**On the band gap of crystals of space group R-3m that contain oxygen and the choice of a crystal with a set value**

To find which of 8 crystals of space group R-3m that contain oxygen reaches a band gap of 5.2 eV to within 0.1 eV, candidates were calculated in turn using optB86b-vdW as implemented in VASP 6.6.1. The atomic positions and cell shapes had been optimized beforehand with PBEsol.

Each candidate's mean atomic mass, which is known in advance, appears in the following table.

```
candidate   mean atomic mass (u)
Ba2SO                       80.7
NaRuO2                      39.0
Ca2Ir3O8                    60.4
LiCuO2                      25.6
LiAgO2                      36.7
ScZn2Al3O8                  27.5
Sr2Ir3O8                    67.7
NaAlO2                      20.5
```

The choice was guided by earlier results for crystals of space group R-3m that contain oxygen, in which a higher mean atomic mass usually accompanied a smaller band gap.

1. The initial candidate, Ba2SO, has a calculated band gap of 2.0 eV.
2. Too low a value calls for a lower mean atomic mass, so NaRuO2, with 39.0 u, follows and gives 0.0 eV.
3. Against the general tendency, NaRuO2 lies further from the target, indicating that other factors besides the mean atomic mass play a part. As the value is below the target, NaAlO2 is chosen next for its lower mean atomic mass of 20.5 u, and it gives 5.1 eV.

Its result meets the target of 5.2 eV within the tolerance, which identifies it as the crystal sought.